**Which value of the biaxial strain in the (11-20) plane gives Cd4Hg2SeS5 (P3m1) the wanted density**

At which biaxial strain in the (11-20) plane does the density of Cd4Hg2SeS5 (P3m1) come to 6.03 g/cm³, within 0.01 g/cm³? We answered this with PET-OMAD-S+D3(BJ) calculations in UPET 0.3.1. Only 0, +1.5, +3 and +4.5 % are available as settings for the runs.

The first run, at 0 %, gives 6.10 g/cm³. The current result is too high. Because stretching a crystal usually lowers its density, the search moved to +1.5 %, which gave 6.03 g/cm³. The result is close enough to 6.03 g/cm³, so no further runs were needed.